To identify which of 11 crystals of space group I-4m2 has a mean nearest-neighbour distance of 2.58 Å within 0.03 Å, we compute the mean nearest-neighbour distance of individual candidates sequentially with PBEsol in VASP.

The candidates and their known mean atomic mass are listed as follows.

```json
[
  {"candidate": "LaCoAgGe2", "mean atomic mass (u)": 90.19},
  {"candidate": "Ge3Sn5C2", "mean atomic mass (u)": 83.55},
  {"candidate": "Al3In2As5", "mean atomic mass (u)": 68.52},
  {"candidate": "Al3As2N", "mean atomic mass (u)": 40.80},
  {"candidate": "NbAl2Ni", "mean atomic mass (u)": 51.39},
  {"candidate": "Ta2Ge2SnC", "mean atomic mass (u)": 106.31},
  {"candidate": "Mg2Sn3O5", "mean atomic mass (u)": 48.47},
  {"candidate": "AlIn2SbAs2", "mean atomic mass (u)": 88.04},
  {"candidate": "Ti2SiSnO8", "mean atomic mass (u)": 30.88},
  {"candidate": "Al5In2Sb7", "mean atomic mass (u)": 86.92},
  {"candidate": "Hf2GeSnO8", "mean atomic mass (u)": 56.36}
]
```

For crystals of space group I-4m2, prior data suggest that the mean atomic mass and the mean nearest-neighbour distance rise together: a higher mean atomic mass mostly coincides with a larger mean nearest-neighbour distance. This relation is used to guide the search.

For the first candidate, Ge3Sn5C2, the calculation yields 2.43 Å. With the result too low, LaCoAgGe2 is selected for its higher mean atomic mass (90.19 u). Its calculated value is 2.64 Å. A straight line through the last two results places the target at a mean atomic mass of about 88.29 u. Among the remaining candidates, AlIn2SbAs2 (88.04 u) comes closest and gives 2.60 Å. With this result, the desired crystal has been found after three runs in total.